Sought: the strain along [11-20] under uniaxial stress at which SiC (P6_3mc) has a uniaxial stress of -14.0 GPa, within 1.0 GPa. Calculated with PET-MAD-S 1.6 in UPET. No settings other than -3, -1.5, +1.5 and +3 % are available for runs.

At +1.5 % the result is 6.2 GPa.

The current value is too high. It is known that more stretching needs more tensile stress. The next setting is therefore -1.5 %, giving -6.6 GPa.

A straight line through the last two runs reaches the target at about -3.2 %. The nearest available setting, -3 %, gives -13.7 GPa.

The target is met at -3 % with -13.7 GPa, after three runs.